Finding the biaxial strain in the (001) plane that gives ZrTa4C5 (C2/m) a chosen density

PBE calculations in VASP are used to find the biaxial strain in the (001) plane at which the density of ZrTa4C5 (C2/m) equals 12.83 g/cm³ to within 0.04 g/cm³. Runs are available at -2.4, -1.2, 0, +1.2 and +2.4 % and at no other settings.

The search opens with a run at 0 %, which gives 12.59 g/cm³. The value obtained so far is too low. Since stretching a crystal usually lowers its density, the next run uses -2.4 %, which gives 13.05 g/cm³. At -1.2 %, the available setting closest to the linear estimate of -1.3 % from the last two runs, the result is 12.82 g/cm³. The result is close enough to the target of 12.83 g/cm³, and no further runs are needed.

For reference, the runs are listed below in the order in which they were made.

```
strain (%),density (g/cm³)
0,12.59
-2.4,13.05
-1.2,12.82
```